In this example, runs with SCAN in VASP are made at different settings of pressure until the band gap of FeCl3 (ReO3 type) lies within 0.004 eV of 1.058 eV. Before these calculations, the structures had been relaxed with a different method, PBEsol. Only the settings 0, 2, 4, 6 and 8 GPa can be computed.

Starting at 6 GPa, the calculation gives 1.131 eV. The target is lower than this. A second run, at 8 GPa, is needed to see in which direction to proceed, and it gives 1.143 eV. The last step went the wrong way. The next run is therefore on the other side, at 4 GPa, and gives 1.113 eV. Continuing in the same direction, the next run is at 0 GPa, giving 1.058 eV. This meets the target of 1.058 eV within the tolerance. The search is complete.